Screening of crystals of space group Immm that contain chlorine for a wanted formation energy

Calculations with PBEsol in GPAW are made for one candidate at a time, to find which of 11 crystals of space group Immm that contain chlorine has a formation energy of -1.896 eV/atom within 0.070 eV/atom. For each candidate, the volume per atom from earlier calculations is shown in the table.

```
candidate    volume per atom (Å³)
Ag5Br2Cl3                  21.313
Cu5Br2Cl3                  16.854
RbK2Cl3                    31.686
Ba2Hf2SiCl5                25.226
Rb2CdICl3                  35.291
Na5Br2Cl3                  23.546
Au5Br2Cl3                  21.469
MgZn3Cl8                   20.759
Tl2BiAsCl8                 31.664
K5Br2Cl3                   31.958
Rb5Br2Cl3                  36.886
```

Among crystals of space group Immm that contain chlorine, a lower formation energy is mostly seen where the volume per atom is larger, according to earlier results. This guides the selection.

For Ba2Hf2SiCl5, taken first, the formation energy is found to be -1.599 eV/atom. The result exceeds the target, and a candidate with a larger volume per atom is therefore chosen, namely Tl2BiAsCl8 (31.664 Å³). It yields -0.877 eV/atom. For Tl2BiAsCl8, the value departs from the target against expectation. Evidently more than the volume per atom matters, and further candidates are calculated. As the value is too high, Rb5Br2Cl3 is calculated next, its volume per atom being larger at 36.886 Å³. The result is -1.943 eV/atom. The target value of -1.896 eV/atom is reached with this crystal, after three runs in total.